# Adjusting biaxial strain in the (001) plane to reach a target minimum direct gap for HfO2 (P2_1/c)

At which biaxial strain in the (001) plane does the minimum direct gap of HfO2 (P2_1/c) come to 3.957 eV within 0.008 eV? This was determined from a series of PW91 calculations performed with SIESTA. The crystal structures had previously been relaxed with PBE. Runs are available at -1.5, -0.75, 0, +0.75 and +1.5 % and at no other settings.

The first run, at 0 %, gives 4.018 eV.

The value is too high. A further run at +1.5 % was needed to determine the direction of the trend, and gives 3.953 eV.

As this falls within the tolerance, the search stops, having taken two runs in total.

An interpolation of the results places the exact target of 3.957 eV at about +1.408 %.